Take Nb2As3P (C2/m). Which share of Nb replaced by Ta gives it a density of 7.5 g/cm³, to within 0.1 g/cm³? We'll find out by running PBE in VASP 6.6.1. We can't pick any setting we like. We can run at 0, 25, 50, 75 and 100 %, and only there.

Let's begin at 100 %. We get 9.6 g/cm³. Too high at the extreme setting. So we can drop that end and look only the other way. 75 % is next. The result is 8.9 g/cm³. Put a straight line through those two points. The target sits at roughly 25 %. We run 25 %, the nearest setting, and get 7.5 g/cm³. Close enough to 7.5 g/cm³. We can stop.

To sum up, here are all the runs in the order we made them.

```
share replaced (%)  density (g/cm³)
100                             9.6
75                              8.9
25                              7.5
```